Adjustment of share of Cl replaced by Br for a prescribed lattice parameter b of TiCl4 (C2/c)

The share of Cl replaced by Br at which the lattice parameter b of TiCl4 (C2/c) comes to 7.2216 Å, within 0.0200 Å, is sought. Calculations were performed with r2SCAN+D3(BJ) in VASP. No settings other than 0, 25, 50, 75 and 100 % were considered in the calculations.

First, a run at 100 % is performed, giving 7.5393 Å.

A value that was too high was obtained in the first run, which used one of the two extreme settings. The remaining candidates all lay on one side, and 75 % was taken next. The result was 7.4952 Å.

Continuing in the same direction, a run at 50 % is made, as the last step fell short. It yields 7.3790 Å.

A linear estimate through the last two results gives about 16 %. The closest available setting, 25 %, is used next and yields 7.2294 Å.

This value lies within the tolerance, so the search was concluded after four runs.